Using HSE06@PBE in GPAW 26.7.0, we calculate the band gap of 9 crystals of space group P4_2/mnm one by one until a value of 3.41 eV, within 0.20 eV, is found. The geometries entering these calculations come from an earlier relaxation with r2SCAN.

The table below gives the mean atomic mass of each candidate, which is known beforehand.

| candidate | mean atomic mass (u) |
|---|---|
| MgO | 20.15 |
| HfO2 | 70.16 |
| Tl3Ru | 178.55 |
| ZrO2 | 41.07 |
| Ga3Ru | 77.56 |
| ZnS | 48.72 |
| Al3Ru | 45.50 |
| In3Ru | 111.38 |
| PbBr2 | 122.34 |

For crystals of space group P4_2/mnm, earlier results indicate that the band gap is mostly smaller where the mean atomic mass is higher. The choice of candidates follows this trend.

The first candidate is MgO. Its band gap is 5.11 eV. Since the value is too high, we choose ZnS, which has a higher mean atomic mass of 48.72 u. The calculation yields 3.45 eV. This value lies within the tolerance of the target, so this crystal is the one we were looking for.